# Biaxial strain in the (0001) plane as a handle on the volume per atom of WMoTe2Se2 (P3m1)

The question here is which biaxial strain in the (0001) plane brings the volume per atom of WMoTe2Se2 (P3m1) to 21.334 Å³, with a tolerance of 0.030 Å³. The runs were done with PBE+D3(BJ) in VASP. Keep in mind that runs can be done only at -1.5, -1, -0.5 and 0 %.

Starting at 0 %, we get 21.859 Å³.

The current result is too high. We know that stretching a crystal usually gives it more volume, so we move to -0.5 %, and the value there is 21.692 Å³.

A straight line through the last two runs reaches the target at about -1.57 %. The nearest available setting is -1.5 %, which gives 21.349 Å³.

This meets the target of 21.334 Å³ within the tolerance, so no further runs are needed. In total the search took three runs.